The pressure is to be found at which HfWO5 (I4mm) has a mean nearest-neighbour distance of 1.854 Å, within 0.002 Å. Calculations are done with r2SCAN in VASP 6.6.1. Runs can be performed at the following settings only: 0, 4, 8 and 12 GPa.

The first run is made at 0 GPa. Result: 1.867 Å. So far the result is too high. It is known that pressure usually brings the atoms closer together. The next setting was therefore 8 GPa, which gave 1.839 Å. A straight line through the two latest results meets the target at about 3.7 GPa. The setting 4 GPa is taken as nearest and gives 1.853 Å. This is within the tolerance of the target, and the search ends.

The table below lists the runs described above, in the sequence in which they were performed.

| pressure (GPa) | mean nearest-neighbour distance (Å) |
|---|---|
| 0 | 1.867 |
| 8 | 1.839 |
| 4 | 1.853 |